Here is the search for an elastic constant C33 of 77.1 GPa, within 5.0 GPa, among 13 crystals that contain antimony. The elastic constant C33 was calculated for one candidate at a time, with PBEsol in the unnamed code. The candidates' mean nearest-neighbour distances, from calculations done earlier, are set out in this table:

```
candidate,structure,mean nearest-neighbour distance (Å)
Al4SbAsP2,I-42m,2.436
Al6Sb3As2P,P3m1,2.509
Mo2SbAs,P-6m2,2.582
Ga4GeSb2Te,I-42m,2.530
AlGaInSb3,P3m1,2.681
Ga2In5Sb7,R3m,2.752
Al3Sb,I4/mmm,2.927
In4SbAsP2,I-42m,2.610
Ga4SbAsP2,I-42m,2.424
Ga4SbAs2P,P-42m,2.440
NiAuSnSb,P3m1,2.629
GaHgSbTe,R3m,2.677
KGeSb,P6_3mc,2.953
```

Earlier results for crystals that contain antimony show that those with a larger mean nearest-neighbour distance mostly have a lower elastic constant C33, and I used that to guide the choice.

1. The search began with Ga4SbAsP2, giving 111.7 GPa.
2. Being above the target, this pointed towards a larger mean nearest-neighbour distance, so I took Al6Sb3As2P next, with a mean nearest-neighbour distance of 2.509 Å, and got 125.0 GPa.
3. The result for Al6Sb3As2P moved away from the target, against the rule of thumb, so the mean nearest-neighbour distance is clearly not all that counts. Being above the target, this pointed towards a larger mean nearest-neighbour distance, so I took In4SbAsP2 next, with a mean nearest-neighbour distance of 2.610 Å, and got 80.0 GPa.

This crystal fits the target, so no further candidates needed checking.